At which share of Si replaced by Ge does the mean nearest-neighbour distance of AlCo2Si2 (P-3m1) reach 2.3770 Å, within 0.0050 Å? This is determined by calculations with r2SCAN in VASP. The available settings are limited to 0, 25, 50, 75 and 100 %.

At 0 %, 2.2707 Å is obtained. With the first value too low and the first setting already at the edge of the range, all remaining candidates lie on one side. The run at 50 % followed, giving 2.3231 Å. Further in the same direction, at 100 %, a value of 2.3738 Å is found. The value is within the tolerance, and the search was stopped here, after three runs.

The runs described above are tabulated below in order of execution.

```
share replaced (%)  mean nearest-neighbour distance (Å)
0                                                2.2707
50                                               2.3231
100                                              2.3738
```